At what biaxial strain in the (001) plane does the mean nearest-neighbour distance of AlSb (zinc blende) come to 2.696 Å, within 0.002 Å? Calculations with PBE in SIESTA will settle this. The calculations are limited to a fixed set of settings, namely -3.6, -2.4, -1.2 and 0 %, and no values in between are available.

The first run, at 0 %, gives 2.707 Å. The value so far is too high. Since stretching a crystal usually moves its atoms apart, the next setting should lie on the side this indicates, and so we take -2.4 %, which gives 2.684 Å. A linear estimate from the last two runs puts the target at roughly -1.1 %. The nearest setting is -1.2 %, which gives 2.695 Å. With this the target of 2.696 Å is reached within the tolerance, and the search ends after three runs.

In order of execution, the runs discussed so far are summarised below.

| strain (%) | mean nearest-neighbour distance (Å) |
|---|---|
| 0 | 2.707 |
| -2.4 | 2.684 |
| -1.2 | 2.695 |